Which pressure puts the volume per atom of MgZnO2 (P3m1) at 11.054 Å³, allowing 0.060 Å³ either way? Runs with PBE in the unnamed plane-wave code provide the answer. Runs were possible at a fixed set of values, namely 0, 5, 10 and 15 GPa.

The first run, at 10 GPa, gives 11.407 Å³.
The value stands too high at this point. Because pressure lowers the volume per atom, the right move is clear. The search goes to 15 GPa. There it finds 11.066 Å³.
It lies within the tolerance of the target. No further run is needed.